Search over biaxial strain in the (001) plane for a chosen volume per atom in CdTe (zinc blende)

At which biaxial strain in the (001) plane does the volume per atom of CdTe (zinc blende) come to 35.189 Å³, within 0.040 Å³? Calculations with PET-MAD-S 1.6 in UPET are used to answer this. Calculations are available only at the following settings: -2, -1, 0, +1 and +2 %.

The search begins at +1 %, which gives 35.372 Å³. The next run uses -1 % and gives 35.007 Å³. This choice follows from the value so far being too high, since stretching a crystal usually gives it more volume.

A linear estimate from the last two runs puts the target at about 0.0 %. The closest setting available is 0 %, and it gives 35.201 Å³. As this falls within the tolerance, the search is complete.